This section determines which strain along [110] under uniaxial stress brings the lattice thermal conductivity at 300 K of SiO2 (rutile) to 99 W/(m K) within 1 W/(m K), using PET-OMAD-S in UPET. Calculations are available only at -3.6, -2.4, -1.2 and 0 %.

The initial run is made at 0 % and gives 81 W/(m K). A value that is too low at the extreme setting of the range leaves only one direction open. The search continued with -1.2 % and obtained 89 W/(m K). From a linear estimate through the last two points, the target lies at about -2.7 %. The next run therefore uses -2.4 % and gives 94 W/(m K). A straight line through the previous two results crosses the target at about -3.6 %. Taking the nearest available setting, -3.6 %, yields 99 W/(m K). The result is close enough to 99 W/(m K) to lie within the tolerance, so the search stops here.

Every run mentioned above appears in the following table, ordered as the runs were carried out.

| strain (%) | lattice thermal conductivity at 300 K (W/(m K)) |
|---|---|
| 0 | 81 |
| -1.2 | 89 |
| -2.4 | 94 |
| -3.6 | 99 |